# Thickness of a film with (010) faces as a control on the mean nearest-neighbour distance of Hf4CN (Cmmm)

For Hf4CN (Cmmm), the question is which thickness of a film with (010) faces yields a mean nearest-neighbour distance of 2.216 Å within 0.001 Å. Calculations with PBEsol, carried out in Quantum ESPRESSO, provide the answer. Calculations are available only at the following settings: 3.8, 7.5, 11.3 and 15.1 Å.

A first calculation at 7.5 Å gives a value of 2.212 Å. This is too low, and a single run does not show which way to go, so a second run is made at 11.3 Å. It gives 2.216 Å. This meets the target of 2.216 Å within the tolerance, which concludes the search after two runs.